## Selecting from crystals of space group P3m1 by minimum direct gap

Among 16 crystals of space group P3m1, one with a minimum direct gap of 5.4 eV, within 0.2 eV, is sought. Candidates are calculated one at a time with r2SCAN in GPAW. Before these calculations, all structures had been relaxed with PBE. Each candidate comes with a known mean atomic mass:

```
candidate	mean atomic mass (u)
ZnHgS2	82.5
Al2AsP	40.0
AlGaB2N4	21.8
RbKGeF6	34.6
K2Pb2SbP	107.6
LuScO3	53.6
Cd2SeS	84.0
Al3Sb2As	66.6
MgCdTe2	98.0
AlGa5As6	68.8
BeCdTeSe	82.0
Zn3CdTe4	102.4
MgCdSe2	73.7
Al2SbP	51.7
Zn2SeS	60.4
AlBN2	16.5
```

Earlier results for crystals of space group P3m1 link mean atomic mass and minimum direct gap: where the mean atomic mass is higher, the minimum direct gap is mostly smaller. This rule guides the search.

1. First up is BeCdTeSe, with a result of 1.7 eV.
2. That is too low, so a crystal with a lower mean atomic mass comes next: AlGaB2N4, with 21.8 u. It gives 4.2 eV.
3. The value falls short, so the next candidate has a lower mean atomic mass: AlBN2 (16.5 u), giving 5.5 eV.

It is therefore the crystal that was sought, and no further candidates need checking.